The task is to find, among 9 crystals of space group I4mm that contain phosphorus, one with a formation energy within 0.02 eV/atom of -0.53 eV/atom. Each candidate requires a separate SevenNet-0 calculation in SevenNet 0.13.0.

Known mean nearest-neighbour distance of the candidates (earlier calculations):

| candidate | mean nearest-neighbour distance (Å) |
|---|---|
| BaAg2AsP | 2.703 |
| Ta2V2Si4As3P | 2.540 |
| BaFe2AsP | 2.455 |
| EuFe2AsP | 2.408 |
| KYZn6P5 | 2.558 |
| AlIn2SbP2 | 2.595 |
| NaYZn6P5 | 2.544 |
| Ta2V2Si4AsP3 | 2.498 |
| BaCo2AsP | 2.459 |

Rule from earlier results, limited to crystals of space group I4mm that contain phosphorus: a larger mean nearest-neighbour distance mostly goes with a higher formation energy. This rule guides the choice.

Calculation begins with NaYZn6P5, which gives -0.36 eV/atom.

The result exceeds the target. The next candidate has a smaller mean nearest-neighbour distance: BaCo2AsP (2.459 Å), giving -0.78 eV/atom.

A straight line through the last two results puts the target at a mean nearest-neighbour distance of about 2.510 Å. Of the crystals left, Ta2V2Si4AsP3 comes nearest, with 2.498 Å, and gives -0.52 eV/atom.

With this result the crystal matches the target of -0.53 eV/atom within the tolerance, and the search stops.